The question is at which biaxial strain in its plane the ionisation energy of Mg2SnBr6 (single layer) comes to 6.249 eV, within 0.020 eV. It was answered by calculations with PBE using VASP. Only the values -3, -1.5, 0, +1.5 and +3 % can be sampled in the calculations.

At 0 %, the first calculation yielded 6.424 eV.

The result exceeds the target. Since one run cannot indicate the direction, a further run was made at +3 %, which yielded 6.608 eV.

A linear estimate from the last two runs places the target near -2.9 %. The run was made at -3 %, the closest setting available, and gave 6.237 eV.

The value agrees with the target of 6.249 eV within the tolerance, and the search was therefore stopped after three runs.